**A search of crystals of space group Pmm2 for a given minimum direct gap**

Out of 15 crystals of space group Pmm2 we seek one whose minimum direct gap is 1.370 eV to within 0.100 eV, computing the minimum direct gap for one candidate at a time with PBEsol in GPAW.

For each candidate, the table lists the formation energy obtained in earlier calculations.

| candidate | formation energy (eV/atom) |
|---|---|
| ZnGeCS | 0.12 |
| Ba3Ti2SnO9 | -2.89 |
| Sr2ZrSnO6 | -2.83 |
| Sc2SnPbO6 | -2.05 |
| BaCaTi2O6 | -3.18 |
| Ba2HfTiO6 | -3.29 |
| Zr3TiSe8 | -1.15 |
| ScInN2 | -0.91 |
| W3MoO12 | -2.13 |
| Si7Ge5 | 0.02 |
| KLaHf2O6 | -3.30 |
| KTi2AlO6 | -2.71 |
| Zr3TiO8 | -3.37 |
| Zr3HfO8 | -3.53 |
| ZrTi2SnO8 | -2.76 |

Earlier results for crystals of space group Pmm2 show that those with a higher formation energy mostly have a smaller minimum direct gap. This guides the choice of the next candidate.

Starting with ZnGeCS, the calculated minimum direct gap is 0.798 eV. Since the value is too low, the next crystal should have a lower formation energy. The choice is ScInN2, at -0.91 eV/atom, and it yields 1.392 eV. This crystal is the one that was looked for, so the search ends here.